We want to find the share of Ta replaced by Nb at which Ta3Co2Cu (P4/mmm) has a density of 9.7 g/cm³, to within 0.3 g/cm³, using MACE-MPA-0 calculations in MACE. Calculations are available only at the following settings: 0, 33.3, 50, 83.3 and 100 %.

We begin at 50 % and obtain 11.3 g/cm³. The value is above the target, but a single run does not show the direction, so we try 0 % next and obtain 13.9 g/cm³. From a linear estimate based on the last two runs, the target should be reached near 81 %. The closest setting we can use is 83.3 %, and it yields 9.6 g/cm³. This is within the tolerance, so the search ends here after three runs.

To summarise the procedure, the runs are set out below in the order in which they were carried out.

```
share replaced (%),density (g/cm³)
50,11.3
0,13.9
83.3,9.6
```